The target is a density of 3.71 g/cm³ (within 0.01 g/cm³) for KZnSb (P-6m2). Calculations with PET-MAD-S 1.6 in UPET locate the required biaxial strain in the (0001) plane. Within this study, simulations are restricted to 0, +1.5, +3 and +4.5 %.

At 0 %, the initial calculation yields 4.01 g/cm³. At this stage the result is too high. It is known that stretching a crystal usually lowers its density. The search therefore moves to +3 %, which yields 3.81 g/cm³. Next comes +4.5 %, the setting closest to the linear estimate of about +4.5 %. It gives 3.71 g/cm³. Agreement with the target of 3.71 g/cm³ is within the tolerance, which concludes the search after three runs.